The question here is at which biaxial strain in the (001) plane the in-plane stress of SiGe3Sn4 (Cm) reaches 2.477 GPa, within 0.300 GPa. Calculations with PET-OMAD-S in UPET answer it. Since the calculations can only be done at -3, -1.5, +1.5 and +3 %, the question really comes down to which of these settings gets closest.

I started at −3 %, which gives −2.766 GPa. The current result is too low, and more stretching needs more tensile stress. Putting those two together, the next setting to try was −1.5 %. It gave −1.332 GPa. The last two points, joined by a straight line, hit the target at about +2.5 %. The nearest setting to that is +3 %, which comes out at 2.361 GPa. That is within the tolerance, so the search stops here.